We want the pressure at which ZnGeN2 (R3m) has a lattice parameter c of 15.5418 Å, to within 0.0100 Å. To find it we run PBEsol in GPAW 26.7.0 at several settings. Runs are possible only at 0, 2.5, 5, 7.5 and 10 GPa.

A first calculation at 0 GPa yields 15.7632 Å. The value so far is too high. Since pressure usually shortens the lattice parameters, the next setting to try is 5 GPa, which gives 15.6136 Å. A straight line through the last two runs reaches the target at about 7.4 GPa. The nearest setting we can use is 7.5 GPa, and it gives 15.5468 Å. That is close enough to 15.5418 Å to count, so the search ends after three runs.